Which of 15 crystals that contain iron has a density of states near the Fermi level of 0.725 states/eV per atom, within 0.030 states/eV per atom? We calculated the density of states near the Fermi level one candidate at a time with PBEsol in VASP. The crystal structures had been relaxed beforehand with PBE.

Below, each candidate is shown with its known mean atomic mass.

```
candidate           mean atomic mass (u)
Fe3CoNiPt (Amm2)                    80.0
Fe2Ni (P-3m1)                       56.8
FeRuBi2O6 (R3)                      67.1
Fe4Ni (R-3m)                        56.4
Sr2ZrFeO6 (Fm-3m)                   41.8
SrHfFe2O6 (P4/mmm)                  47.4
FeCoNi3Pt3 (P-4m2)                 109.5
FeCo (CsCl type)                    57.4
FeMoAs2 (Pmn2_1)                    75.4
BaHfFe2O6 (P4/mmm)                  52.4
K2FeCuH6 (P4/mmm)                   20.4
Fe2Co3Ni3 (R-3m)                    58.1
LiFeP (P4/nmm)                      31.3
FeNiPdIr (Pmmm)                    103.3
Fe4Co3Pt (Cmmm)                     74.4
```

Among crystals that contain iron, a higher mean atomic mass has mostly gone with a higher density of states near the Fermi level in earlier results, and this guides which candidate to try.

Starting with Sr2ZrFeO6, we obtain 0.360 states/eV per atom.

The value is below the target, and the next candidate therefore has a higher mean atomic mass. For FeRuBi2O6, with 67.1 u, the result is 0.703 states/eV per atom.

The target, 0.725 states/eV per atom, is thus matched within the tolerance, and the search ends with this crystal after two runs.